Target: an elastic constant C11 of 101.12 GPa, within 10.00 GPa. Candidates: 9 crystals that contain gallium. Method: PET-OMAD-S in UPET 0.3.1, one candidate per run.

The table lists the volume per atom of every candidate, taken from earlier calculations.

```
candidate    structure  volume per atom (Å³)
SrGa2Pt3        P6/mmm                 18.03
La2ScGa9         P-3m1                 19.75
Sc2GaN3         I4/mmm                 10.66
ScGaO3             R3c                 10.59
AlGa3P2N2         P3m1                 15.47
Li2AlGaSe4         I-4                 22.94
Ga3In3As2N4       P3m1                 16.95
Ga4SbAs3          P3m1                 24.11
GaB12C2           R-3m                  7.79
```

For crystals that contain gallium, earlier results link a larger volume per atom to a lower elastic constant C11 in most cases. Candidates are chosen with this in mind. First, AlGa3P2N2 is calculated. Result: 169.36 GPa. Since the value is above the target, the search moves to a larger volume per atom. SrGa2Pt3, at 18.03 Å³, yields 209.77 GPa. The result for SrGa2Pt3 moved away from the target, against the rule of thumb. The volume per atom alone does not decide the outcome. The search continues. Since the value is above the target, the search moves to a larger volume per atom. Ga4SbAs3, at 24.11 Å³, yields 103.76 GPa. This matches 101.12 GPa within the tolerance. The search ends here.